Sifting through films that contain tin for a given ionisation energy

The search here runs through 12 films that contain tin, looking for an ionisation energy of 4.93 eV within 0.10 eV. Each candidate is calculated in turn with PBEsol, using GPAW. Before these calculations, the crystal structures had been relaxed with r2SCAN. Each candidate's band gap has been calculated before, and the values are listed below.

```json
[
  {"candidate": "SnS2(001)", "crystal structure": "Fd-3m", "film": "10.4 Å", "band gap (eV)": 0.858},
  {"candidate": "Si3Ge2SnC2(11-20)", "crystal structure": "P3m1", "film": "3.6 Å", "band gap (eV)": 1.004},
  {"candidate": "Si2Sn(100)", "crystal structure": "I-4m2", "film": "6.1 Å, H-capped", "band gap (eV)": 0.997},
  {"candidate": "HfSnO4(001)", "crystal structure": "P2_1/m", "film": "13.6 Å", "band gap (eV)": 2.086},
  {"candidate": "PbSnS2(010)", "crystal structure": "Amm2", "film": "10.3 Å", "band gap (eV)": 0.881},
  {"candidate": "Si3Sn(010)", "crystal structure": "Fmm2", "film": "4.8 Å, H-capped", "band gap (eV)": 1.054},
  {"candidate": "GeSnTeSe(11-20)", "crystal structure": "R3m", "film": "4.2 Å", "band gap (eV)": 0.924},
  {"candidate": "Cd2Sn3O8(110)", "crystal structure": "C2/m", "film": "10.9 Å", "band gap (eV)": 1.064},
  {"candidate": "Si5Sn(010)", "crystal structure": "Imm2", "film": "11.9 Å, H-capped", "band gap (eV)": 0.605},
  {"candidate": "GeSnSeS(11-20)", "crystal structure": "R3m", "film": "4.0 Å", "band gap (eV)": 1.127},
  {"candidate": "Sn3TeSe2(100)", "crystal structure": "Immm", "film": "8.7 Å", "band gap (eV)": 0.481},
  {"candidate": "SnSiO4(100)", "crystal structure": "P-42_1m", "film": "9.1 Å", "band gap (eV)": 1.874}
]
```

Among films that contain tin, a larger band gap has mostly gone together with a higher ionisation energy in earlier results, and that pattern guides the search.

1. First up is GeSnTeSe(11-20), with a result of 4.67 eV.
2. Below the target, then. Next in line is Si3Sn(010), chosen for its larger band gap of 1.054 eV, and it gives 5.00 eV.

That matches the target of 4.93 eV, so this crystal is the one sought.